This page records a search for the strain along [0001] under uniaxial stress that brings the band gap of HfSiC2 (P3m1) to 2.166 eV (tolerance 0.020 eV), using HSE06@PBE in GPAW 26.7.0. All structures come from an earlier relaxation with PBEsol. The only settings available for runs are -2, -1, 0, +1 and +2 %.

First run: +1 %, result 1.825 eV.
Too low so far. With only one point the direction is unclear, so the second run is at +2 %, giving 1.718 eV.
From a linear estimate over the last two runs, the target should be near −2.2 %. The nearest setting I can use is −2 %: 2.175 eV.
This lies within the tolerance, which ends the search after three runs.